Search among crystals of space group P-3m1 for a crystal with a specified band gap

We searched 10 crystals of space group P-3m1 for a crystal whose band gap equals 0.8 eV to within 0.1 eV, calculating one candidate at a time with PBE+U in GPAW 26.7.0. Before the properties were calculated, each structure had been relaxed at the PBEsol level.

The search was guided by the known mean atomic mass of each candidate, given in the table below.

\begin{tabular}{lr}
\hline
candidate & mean atomic mass (u) \\
\hline
Ga3InCu4O8 & 44.14 \\
Cu2AgF3 & 48.66 \\
ScAlCu2O4 & 32.88 \\
AlGa3Cu4O8 & 38.65 \\
FeNi2O3 & 36.87 \\
ScInCu2O4 & 43.86 \\
ZnCu2SnO4 & 46.90 \\
ScGa3Cu4O8 & 39.77 \\
K2AgF3 & 40.51 \\
ZnCu2PbO4 & 57.96 \\
\hline
\end{tabular}

Earlier results for crystals of space group P-3m1 had shown a tendency for those with a higher mean atomic mass to have a smaller band gap, and the search made use of this. Starting with ScInCu2O4, we obtained 1.0 eV. The next candidate, Ga3InCu4O8, was chosen for its higher mean atomic mass of 44.14 u, because the previous value was too high. It gave 0.8 eV. This crystal met the requirement, and the search ended after two runs.